The task is to find, among 13 films that contain boron, a crystal whose minimum direct gap is 1.44 eV, allowing a deviation of 0.07 eV. We calculate the candidates one after another with LDA in CP2K.

The following table gives the mean nearest-neighbour distance for every candidate. These values were obtained in earlier calculations.

```
candidate,crystal structure,film,mean nearest-neighbour distance (Å)
Al3InBAs5(11-20),R3m,3.9 Å,2.281
BSbO4(100),I-4,9.6 Å,1.521
AlBSb2(11-20),R3m,4.0 Å,2.280
B6P(0001),R-3m,7.9 Å,1.712
Al2In2BAs5(010),Cm,6.0 Å,2.318
AlBBiAs(11-20),R3m,3.9 Å,2.159
Ga2BSb2As(100),Imm2,4.0 Å,2.206
BAs(110),zinc blende,22.0 Å,2.034
Al5Ga3B2N10(11-20),–,"8 Å, B at the surface",1.725
AlGaB2N4(11-20),P3m1,7.2 Å,1.588
B3AsN2(100),Imm2,7.1 Å,1.607
BP(110),zinc blende,19.2 Å,1.927
ScBSe3(100),I-4m2,3.6 Å,2.133
```

For films that contain boron, earlier results suggest a simple rule: where the mean nearest-neighbour distance is larger, the minimum direct gap is mostly smaller. We let this rule guide the search.

A first calculation is made for Al5Ga3B2N10(11-20). The result is 2.16 eV. Since the value is too high, the next candidate should have a larger mean nearest-neighbour distance. We take BAs(110) (2.034 Å) and find 1.46 eV. Its value matches the target of 1.44 eV within the tolerance, so this crystal is the one we sought.